Sought: the strain along [0001] under uniaxial stress at which Lu (hcp) has a Fermi velocity of 3.091 ×10⁵ m/s, within 0.010 ×10⁵ m/s. Calculations with PBE in CP2K. Of all settings, only -2.25, -1.5, -0.75 and 0 % can be used for runs.

Starting at 0 %, the result is 2.962 ×10⁵ m/s.

The first run used the extreme setting, and its value was too low, so only settings on one side remain. Next is -1.5 %, giving 3.093 ×10⁵ m/s. The search is complete after two runs, as this result lies within tolerance.